## Using biaxial strain in the (001) plane to steer SiO2 (rutile) toward a chosen minimum direct gap

Target: a minimum direct gap of 5.065 eV for SiO2 (rutile), with a tolerance of 0.020 eV. The setting to vary is the biaxial strain in the (001) plane, and the calculations use PW91 in Quantum ESPRESSO. The settings available for the runs are -0.8, 0, +0.8 and +1.6 %, and no others.

At +1.6 %, the first result is 4.956 eV. The value from the first run, made at the extreme setting, is too low. With only one direction left, we take 0 % next. The result is 5.185 eV. Following a straight line through the two latest results, the target should lie near +0.84 %. The run at +0.8 %, the nearest setting, gives 5.065 eV. This is within the tolerance, so the search ends here.